The pressure at which ZnCdSe2 (P-4m2) reaches a chosen mean nearest-neighbour distance

The aim of this search is to find the pressure at which the mean nearest-neighbour distance of ZnCdSe2 (P-4m2) reaches 2.4307 Å, within 0.0040 Å. The question is answered with PBEsol calculations in VASP 6.6.1. For this question, the available settings are 0, 2, 4 and 6 GPa. Runs at any setting in between cannot be made.

The search begins at 0 GPa, where the result is 2.5003 Å. So far the value is too high. Since pressure usually brings the atoms closer together, the next setting should lie on the side that corrects this, and 2 GPa was chosen. It gave 2.4736 Å.

Drawing a straight line through the last two runs places the target near 5.2 GPa. The closest setting that can be used is 6 GPa, and there the result is 2.4293 Å. This is close enough to the target to end the search, which took three runs in total.